**Picking a candidate from crystals of space group P3m1 by Fermi velocity**

Among 11 crystals of space group P3m1, we want one whose Fermi velocity is 2.59 ×10⁵ m/s, within 0.10 ×10⁵ m/s. The Fermi velocity is calculated for each candidate in turn, with PBEsol in GPAW 26.7.0. We already have the mean atomic mass for all candidates, as shown in the table.

| candidate | mean atomic mass (u) |
|---|---|
| NiAgPdSn | 97.92 |
| CoCuRhIr | 104.40 |
| FeNiSbCl | 67.94 |
| MnCrSeS | 54.49 |
| FeNiSbI | 90.80 |
| AlAuSe2 | 95.47 |
| Ta2CN | 96.98 |
| Hg2BiI | 184.26 |
| HgSiBi2 | 161.66 |
| ZnHgSeO | 90.23 |
| FeNiSbBr | 79.05 |

Earlier results for crystals of space group P3m1 show that a higher mean atomic mass mostly goes with a higher Fermi velocity. We use that to guide the choice. Our first run is on FeNiSbCl, which gives 1.80 ×10⁵ m/s. Below target, so on to FeNiSbI, where the mean atomic mass is higher (90.80 u). It gives 2.25 ×10⁵ m/s. From the last two runs, a linear estimate suggests a mean atomic mass near 108.07 u. CoCuRhIr is closest among the rest at 104.40 u, and it comes out at 3.31 ×10⁵ m/s. A straight line through the last two results puts the target at a mean atomic mass of about 95.16 u. Of the crystals left, AlAuSe2 comes nearest, at 95.47 u, and it gives 2.52 ×10⁵ m/s. This is the crystal we were looking for, so the search stops after four runs.